The aim is to find, among 8 crystals of space group R3m that contain sulfur, a crystal with an elastic constant C13 of 31.6 GPa, accepted within 0.9 GPa. Each candidate is calculated separately with PET-OMat-S+D3(BJ), using UPET.

The following table gives the formation energy of the candidates, as obtained in earlier calculations.

```
candidate   formation energy (eV/atom)
Bi2TeSeS                         -0.38
Zn2BeS3                          -0.92
Ga4TeSe2S                        -0.50
ZnBe3Te2S2                       -0.60
Cd4Te2SeS                        -0.45
Zn5Te3S2                         -0.51
Ga2TeS                           -0.45
InSbTe2S                         -0.23
```

In earlier results for crystals of space group R3m that contain sulfur, the elastic constant C13 mostly falls as the formation energy rises, so that a higher formation energy goes with a lower elastic constant C13. The candidates are chosen accordingly.

For the first candidate, Ga2TeS, the calculation gives 9.7 GPa. To bring the value up, the next candidate should have a lower formation energy. The choice is Zn2BeS3, at -0.92 eV/atom, which gives 44.8 GPa. The last result exceeds the target, so Zn5Te3S2 is calculated next, with a higher formation energy of -0.51 eV/atom. It gives 31.7 GPa. That meets the target of 31.6 GPa within the tolerance, and the search stops after three runs.